Which of 12 crystals of four elements has a longitudinal speed of sound of 3.039 km/s, within 0.200 km/s? Longitudinal speed of sound is calculated one candidate at a time with PBE in SIESTA 5.4.2. From earlier calculations, the candidates have the following mean nearest-neighbour distances.

```
candidate	mean nearest-neighbour distance (Å)
Cs2InSbBr6 (Fm-3m)	3.1124
CaCdPCl (Pmm2)	2.6396
RbLaSeO (Pmm2)	2.6186
Cs4MnCoS4 (I222)	2.8009
Na4SeSO8 (F222)	1.8329
NaLiNb2O4 (P-3m1)	2.1781
Na2TaNbO6 (P4/mmm)	2.1514
NbAlCoRu (P4mm)	2.6155
ZnCdW2O8 (P2)	1.9070
MgHgNF (P3m1)	2.0470
TiAlIrRu (P4mm)	2.6321
Cs2NaGaF6 (Fm-3m)	2.2462
```

In earlier results for crystals of four elements, the longitudinal speed of sound is mostly lower when the mean nearest-neighbour distance is larger. This is used to pick candidates.

Beginning with RbLaSeO, the result is 3.319 km/s. This is too high, so a crystal with a larger mean nearest-neighbour distance is taken next: CaCdPCl, whose mean nearest-neighbour distance is 2.6396 Å. It gives 4.559 km/s. Against the rule of thumb, CaCdPCl lies further from the target. Mean nearest-neighbour distance is not the whole story. Continuing. To bring the result down, Cs2InSbBr6 was tried, having a larger mean nearest-neighbour distance of 3.1124 Å. It gives 2.675 km/s. The value lies below the target, and a candidate with a smaller mean nearest-neighbour distance is taken: Cs4MnCoS4 (2.8009 Å), which gives 2.949 km/s. This crystal lies within tolerance of the target, and the search is complete.